## Screening of crystals of space group P-4m2 for a target maximum zone-centre phonon frequency without LO shift

Among 9 crystals of space group P-4m2, a crystal with a maximum zone-centre phonon frequency without LO shift of 193.89 cm⁻¹ ± 20.00 cm⁻¹ is sought. Candidates are calculated one by one with r2SCAN in VASP. The mean atomic mass of each candidate is already known:

| candidate | mean atomic mass (u) |
|---|---|
| LaTaO4 | 64.0 |
| ScNbO4 | 33.6 |
| ScTaO4 | 48.3 |
| GeSn2Pb | 129.3 |
| Si3Sn | 50.7 |
| Al2SbAs | 62.7 |
| AlInSbP | 73.6 |
| In3AgSb2Te2 | 118.9 |
| YTaO4 | 55.6 |

The selection uses a trend seen in earlier results for crystals of space group P-4m2: a higher mean atomic mass mostly comes with a lower maximum zone-centre phonon frequency without LO shift.

First, LaTaO4 is calculated, giving 657.15 cm⁻¹. This is too high, so a crystal with a higher mean atomic mass is next: GeSn2Pb, with a mean atomic mass of 129.3 u. It gives 199.26 cm⁻¹. This meets the target within the tolerance, and the search among the crystals ends here.